Target minimum direct gap of Ba2ZrTiO6 (Fm-3m): scan over strain along [001] under uniaxial stress

The question was at which strain along [001] under uniaxial stress the minimum direct gap of Ba2ZrTiO6 (Fm-3m) would come to 3.832 eV, with a tolerance of 0.006 eV. Calculations with HSE06 in VASP were used to answer it. The geometries came from an earlier relaxation with LDA. Calculations were possible only at 0, +1, +2 and +3 %, so the search was restricted to these settings.

At 0 %, the first calculation gave 3.954 eV. The first result, obtained at the end of the available range, was too high. Only one direction was left to search, and +2 % was tried next. It gave 3.868 eV.

A straight line through the last two runs reached the target at about +2.8 %. The nearest available setting was +3 %, which gave 3.829 eV. With this result inside the tolerance, the search was complete after three runs.

All runs made so far are collected in the following table in the order they were carried out.

```
strain (%),minimum direct gap (eV)
0,3.954
2,3.868
3,3.829
```